Density of Y3TaO7 (C222_1) and the strain along [010] under uniaxial stress required for a given value

This entry determines, by calculations with PBEsol in VASP 6.6.1, the strain along [010] under uniaxial stress that brings the density of Y3TaO7 (C222_1) to 6.42 g/cm³ within 0.01 g/cm³. The settings open to calculation are restricted to -2, -1, 0, +1 and +2 %.

The initial run is made at -1 % and gives 6.48 g/cm³.
Given that stretching a crystal usually lowers its density, a value that is too high points towards +1 %. The run at that setting gives 6.42 g/cm³.
The result meets the target within the tolerance, and the search stops here, after two runs.